Using GPAW 26.7.0 with PBE, we change the biaxial strain in the (11-20) plane for SiGe (R-3m) until its mean nearest-neighbour distance lies within 0.001 Å of 2.380 Å. The available settings are -1.5, -1, -0.5 and 0 %, and no others.

We start at 0 % and obtain 2.397 Å.

The value so far is too high. Since stretching a crystal usually moves its atoms apart, the next setting is -1 %, which gives 2.380 Å. The result is close enough to 2.380 Å, and the search ends here.